Selecting from crystals that contain aluminium by Young's modulus

Among 10 crystals that contain aluminium, we look for one with a Young's modulus of 85.48 GPa, within 6.00 GPa. The Young's modulus is calculated with PET-OMAD-S in UPET 0.3.1 for one candidate after another. For each candidate, the table lists the mean nearest-neighbour distance from earlier calculations.

```
candidate   structure  mean nearest-neighbour distance (Å)
AlGaBi2        P4/mmm                                 3.22
AlB2As3         I-4m2                                 2.16
V2AlC            R-3m                                 2.18
Al3In3AsP5         Cm                                 2.42
Al5AsP4          Imm2                                 2.38
LaAlGe         I4_1md                                 2.73
ScAl3N4            Cm                                 1.91
LiAlAg2       Heusler                                 2.70
Na4AlAgSn2       C2/m                                 2.96
InAlN2            R3m                                 1.95
```

To choose the next candidate, we use a trend seen in earlier results for crystals that contain aluminium: where the mean nearest-neighbour distance is larger, the Young's modulus is mostly lower. The first candidate is AlGaBi2, and its Young's modulus comes out as 29.33 GPa. Too low, then, and so the next candidate should have a smaller mean nearest-neighbour distance. We take Na4AlAgSn2 (2.96 Å) and find 34.36 GPa. The result is below the target. We therefore try LiAlAg2, with a smaller mean nearest-neighbour distance of 2.70 Å, and obtain 86.80 GPa. That is close enough to the target of 85.48 GPa, so this crystal is our answer.